### Strain along [001] under uniaxial stress required for a target volume per atom in SnO2 (rutile)

Search over strain along [001] under uniaxial stress for SnO2 (rutile). Goal: volume per atom 11.79 Å³ ± 0.01 Å³. Each run uses rigid-ion Morse in LAMMPS. The available settings are limited to -3, -2, -1 and 0 %.

At -1 % the result is 11.91 Å³. Stretching a crystal usually gives it more volume. With the value too high, the next run uses -2 % and gives 11.85 Å³. From a straight line through the two latest results, the target is expected near -3.0 %. At -3 %, the nearest setting available, the result is 11.80 Å³. The target was 11.79 Å³. This result is within tolerance, and the search stops here.

The table gives every run in chronological order.

```
strain (%)  volume per atom (Å³)
-1                         11.91
-2                         11.85
-3                         11.80
```